**Finding the thickness of a film with (10-10) faces at which MoN (P6_3/mmc) reaches a set work function**

For MoN (P6_3/mmc) I look for the thickness of a film with (10-10) faces that brings the work function to 4.831 eV, give or take 0.010 eV, using r2SCAN+D3(BJ)-ATM in the unnamed code. My calculations are restricted to 4.9, 7.4, 9.8 and 12.3 Å, so the answer has to come from those runs.

Starting point: 7.4 Å, giving 4.770 eV. Too low, and the direction is unknown after one run. Second run at 12.3 Å: 4.833 eV. That is inside the tolerance, and I need no further runs.